Calculations with PBE in VASP 6.6.1 are used to find out at which biaxial strain in the (001) plane the density of Zn2CdS3 (I-4m2) equals 4.303 g/cm³, to within 0.007 g/cm³. The set of settings for which runs can be carried out is fixed to -2, -1, 0, +1 and +2 %.

The starting point is +2 %, and the result there is 4.205 g/cm³. The next setting follows from the fact that stretching a crystal usually lowers its density. Since the value so far is too low, the run is made at +1 %, and the result is 4.235 g/cm³. The last two results define a straight line that reaches the target at about −1.3 %. Since the closest setting available is −1 %, the next run uses it and gives 4.300 g/cm³. This result is within the tolerance, so the search ends here.